Which of 12 crystals that contain silicon had a Grüneisen parameter of 0.64, within 0.07? To find out, we calculated the Grüneisen parameter of one candidate at a time, using PBEsol in VASP 6.6.1. The formation energy of each candidate was already known from earlier calculations. We listed these values in the table below.

```
candidate  structure  formation energy (eV/atom)
WSi          WC type                       -0.14
SrCd2Si2      I4/mmm                       -0.25
RuOs3Si4       Im-3m                       -0.49
Si3C5          P-43m                        0.15
Ni2Si         I4/mmm                       -0.44
SiSn           P-6m2                        0.13
SiGe            R-3m                        0.01
PdSi           P2_13                       -0.46
Si5Ge          I-4m2                        0.01
NbSiC2         P-4m2                        0.24
LiNi2Si      Heusler                       -0.55
YAl2Si2        P-3m1                       -0.41
```

We used a trend seen in earlier results for crystals that contain silicon: those with a higher formation energy mostly had a smaller Grüneisen parameter. This guided which candidate we picked. We began with NbSiC2 and obtained a Grüneisen parameter of 0.10. Too low. We moved to a crystal with a lower formation energy and chose SiGe, at 0.01 eV/atom. Its result was 0.65. This was the crystal we had been looking for, so the search stopped here.